**Tuning the pressure of SiC (wurtzite) by isotropic strain**

To pin down the isotropic strain at which SiC (wurtzite) had a pressure of −16.26 GPa, within 0.60 GPa, a series of PBEsol runs was made in the unnamed plane-wave code. Only a fixed set of settings was available for the simulations: +0.6, +1.2, +1.8, +2.4 and +3 %.

The initial run was made at +1.2 % and gave −7.43 GPa. The value so far was too high. Since compressing the lattice raises the pressure, the next run used +1.8 %, which gave −10.72 GPa. Fitting a straight line to the last two runs gave an estimate of about +2.81 %. The closest available setting was +3 %, and it yielded −16.57 GPa. With that, the target of −16.26 GPa was met, and the search stopped.